This record asks which of 12 crystals that contain niobium has a longitudinal speed of sound of 4.848 km/s, to within 0.090 km/s. The longitudinal speed of sound is calculated for one candidate at a time with PET-OMAD-S in UPET. Known values of mean atomic mass for all candidates:

```
candidate   structure  mean atomic mass (u)
TaNb2MoC2        P3m1                 81.12
NbPd3          I4/mmm                103.04
Zr3Nb2Al3    P6_3/mcm                 67.55
HfNbAl6          Cmmm                 54.16
Li2NbSbSe6        R-3                 70.24
Hf3NbN4          C2/m                 85.55
Nb6GaSb         P-4m2                 93.61
TaNbAl6          Cmmm                 54.47
NbAl3          I4/mmm                 43.46
Nb2SiN         P4/mmm                 56.98
Nb7Au           Im-3m                105.91
NbV5C3           P31m                 42.63
```

The choice was guided by earlier results for crystals that contain niobium: where the mean atomic mass is higher, the longitudinal speed of sound is mostly lower. First candidate: NbV5C3, 7.149 km/s. With the result too high, the next choice is Nb6GaSb, which has a higher mean atomic mass (93.61 u). The calculation gives 5.229 km/s. Draw a straight line through the last two results. It reaches the target near a mean atomic mass of 103.73 u. The closest remaining candidate is NbPd3 (103.04 u), and it gives 5.343 km/s. Against expectation, NbPd3 took the result away from the target. Clearly more than mean atomic mass is involved. The search proceeds with the remaining candidates. To bring the value down, a candidate with a higher mean atomic mass is needed. Nb7Au, whose mean atomic mass is 105.91 u, gives 4.785 km/s. That matches 4.848 km/s closely enough, so the search stops after four runs.